rev-vdW-DF2 calculations with VASP locate the biaxial strain in the (0001) plane giving TiSe2 (P6_3mc) a volume per atom of 21.73 Å³ (tolerance 0.05 Å³). The accessible settings are restricted to -3, -2, -1 and 0 %.

Starting at 0 % gives 21.88 Å³. The current value is too high, and stretching a crystal usually gives it more volume. The search therefore moves to -1 %, with 21.65 Å³. The search ends without a match. The target of 21.73 Å³ falls between the results for -1 % and 0 %, adjacent settings, yet neither is within tolerance. The nearest is -1 % (21.65 Å³). Interpolating linearly, the target would be reached at about -0.7 %.